Screening of crystals that contain gold for a specified band gap

We require a crystal, from 11 crystals that contain gold, whose band gap is 0.24 eV (tolerance 0.04 eV). Each candidate is calculated in turn with SIESTA at the LDA level. The crystal structures were relaxed beforehand with PBE+D3(BJ).

For guidance, the mean atomic mass of each candidate, already known, is tabulated below.

| candidate | structure | mean atomic mass (u) |
|---|---|---|
| ScAuCl4 | C2/m | 63.95 |
| AuBiH4 | Cmmm | 68.33 |
| MgAu2SiS4 | Pmn2_1 | 71.82 |
| AuBiF4 | Cmmm | 80.32 |
| AlGaAu2Se3S | P3m1 | 94.95 |
| TlAuS2 | P3m1 | 116.37 |
| GaAuCl4 | C2/m | 68.08 |
| AuBiS2 | P3m1 | 117.52 |
| InAuCl4 | R-3m | 75.60 |
| InAuP2O6 | C2 | 46.97 |
| AgAuBr2 | P3m1 | 116.16 |

Among crystals that contain gold, a higher mean atomic mass has generally gone with a smaller band gap in earlier results, and the search is steered accordingly.

1. The first calculation, for AuBiS2, yields 0.00 eV.
2. This is below the target, so a crystal with a lower mean atomic mass was chosen next: AgAuBr2, whose mean atomic mass is 116.16 u. It gives 0.20 eV.

The result lies within tolerance of the target of 0.24 eV, so the search closes with this crystal.